The question is which of 12 crystals of three elements reaches an effective hole mass of 1.342 mₑ within 0.060 mₑ. Calculations with PBE in the unnamed plane-wave code address one candidate at a time. Earlier calculations give the following values of band gap for the candidates.

```
candidate	band gap (eV)
Sc3InN4 (Pmm2)	1.399
Ti3Si3N8 (P-6)	1.926
In4Br3Cl (Cm)	1.325
ZrSi6C7 (R3m)	0.888
Ca3Zn2O5 (R-3m)	2.760
TiNiSi (half-Heusler)	0.764
HfSiC2 (P6_3mc)	1.026
HfSnO4 (P-3m1)	2.126
Hf2Sn3O10 (Cmmm)	2.200
Ga5As2P3 (R3m)	0.852
TaNbN2 (Pc)	0.485
Cs2RbI3 (I4/mmm)	3.808
```

Guide for the choice: in earlier results on crystals of three elements, those with a larger band gap mostly had a larger effective hole mass.

1. In4Br3Cl is calculated first: 0.423 mₑ.
2. The value is too low. Ca3Zn2O5, with a larger band gap of 2.760 eV, comes next and gives 0.918 mₑ.
3. That is too low. Next comes a crystal with a larger band gap: Cs2RbI3, at 3.808 eV. It gives 1.375 mₑ.

This crystal matches the target of 1.342 mₑ. The search ends after three runs.